### Matching a required mean nearest-neighbour distance among crystals of space group C2

Goal: a mean nearest-neighbour distance of 2.5540 Å, within 0.0300 Å, among 13 crystals of space group C2. Candidates are run singly with PBE in VASP.

The candidates, with their known mean atomic mass:

```
candidate       mean atomic mass (u)
Ge2TeS3                        61.51
Ti3Al4W9                      119.13
Au2BiAsO8                      67.15
Ti2Si3Ge                       42.10
Sc2Ta2AlGa3Si4                 66.69
Si2TeS3                        46.66
Li4NbSbO6                      28.20
Na4ZrCO6                       24.27
In2AgAuI2N2                   102.04
W2MoSiGe5                      94.98
CdGe2SnO7                      44.40
LuScSi2O7                      35.28
RbLiBi2O4                      71.80
```

In earlier results for crystals of space group C2, the mean atomic mass and the mean nearest-neighbour distance mostly rise together. A candidate with a higher mean atomic mass is therefore expected to have a larger mean nearest-neighbour distance. The search starts with Ge2TeS3: mean nearest-neighbour distance is 2.3178 Å. The result is below target. Next is RbLiBi2O4, with a higher mean atomic mass of 71.80 u, giving 2.1755 Å. RbLiBi2O4 shifted the value the wrong way. Mean atomic mass does not account for everything here. To raise the value, In2AgAuI2N2 (mean atomic mass 102.04 u, so higher) is tried: 2.3351 Å. Ti3Al4W9 follows, chosen for its higher mean atomic mass of 119.13 u. Result: 2.5639 Å. That meets the target within the tolerance. This crystal is the one sought, and the search ends here.